For 11 crystals that contain carbon, the bulk modulus is calculated successively with PET-OMAD-S in UPET 0.3.1 until one is found with a value of 254.8 GPa, within 7.0 GPa. Previous calculations have established the formation energy of each candidate, and these values are summarized in the table.

```
candidate	formation energy (eV/atom)
Ti2VCN2 (I4mm)	-1.403
HfAlC2 (P4/mmm)	-0.107
ZrHf2CN2 (C2/m)	-1.697
Mg2HgC3N6 (C2/m)	-0.316
HfTi3C4 (P-43m)	-0.131
TaNbCN (R-3m)	-0.973
Ta3SiC2 (P6_3/mmc)	-0.631
CaAl2C2 (P-3m1)	-0.246
Zr3Nb3CN5 (Cm)	-1.477
Si7GeC8 (P3m1)	-0.183
NbW2CN2 (P-6m2)	-0.698
```

In crystals that contain carbon, a higher formation energy has usually been associated with a lower bulk modulus. This observation, limited to crystals that contain carbon, guides the order in which candidates are examined.

The first calculation concerns CaAl2C2 and yields a bulk modulus of 124.6 GPa. As the result is too low, Zr3Nb3CN5 is chosen next, its formation energy of −1.477 eV/atom being lower. It produces 254.7 GPa. The result matches the target of 254.8 GPa, so this crystal is the one sought, found after two runs.